At which pressure does the lattice parameter a of HfSnSe3S (P3m1) come to 3.7068 Å, within 0.0040 Å? This was determined from PBE+D3(BJ) calculations performed in VASP. Runs are available at 0, 1.5, 3 and 4.5 GPa and at no other settings.

The search started at 0 GPa, where the value obtained was 3.7350 Å. The value obtained so far was too high. Since pressure usually shortens the lattice parameters, the next run used 3 GPa, which gave 3.6851 Å.

From a linear estimate through the last two runs, the target should be reached at roughly 1.7 GPa. At 1.5 GPa, the closest accessible setting, the value was 3.7088 Å. The result is within the tolerance, and no further runs were needed. In total the search took three runs.